Out of 12 crystals that contain zirconium, we look for a crystal whose mean nearest-neighbour distance comes to 2.192 Å, allowing 0.020 Å. Its mean nearest-neighbour distance is computed candidate by candidate with PBE in VASP 6.6.1.

For each candidate, the mean atomic mass is known in advance, as shown in the following table.

| candidate | mean atomic mass (u) |
|---|---|
| Zr3Mo3CN5 (P3m1) | 53.6 |
| ZrTi3O8 (P3m1) | 30.2 |
| ZrHf2SiO8 (P-4m2) | 50.4 |
| ZrN (rock salt) | 52.6 |
| Ba2CaZr3O9 (Amm2) | 48.8 |
| ZrWSi2 (P-6m2) | 82.8 |
| Zr4GeC3 (P-43m) | 59.2 |
| ZrTi3O8 (P2) | 30.2 |
| ZrSiGePbO8 (P2) | 43.9 |
| ZrHf2NbO8 (C222) | 55.8 |
| ZrPtP2 (P4/nmm) | 87.1 |
| LiZr2SbO6 (P4/mmm) | 40.7 |

For crystals that contain zirconium, earlier results suggest that the mean atomic mass and the mean nearest-neighbour distance tend to rise together: a higher mean atomic mass mostly comes with a larger mean nearest-neighbour distance. This guides the choice of candidates. Taking ZrPtP2 first, we obtain 2.635 Å. That result is too high, so a crystal with a lower mean atomic mass comes next: Zr3Mo3CN5, whose mean atomic mass is 53.6 u. It gives 2.206 Å. This is within the tolerance around the target of 2.192 Å, so the crystal sought has been found.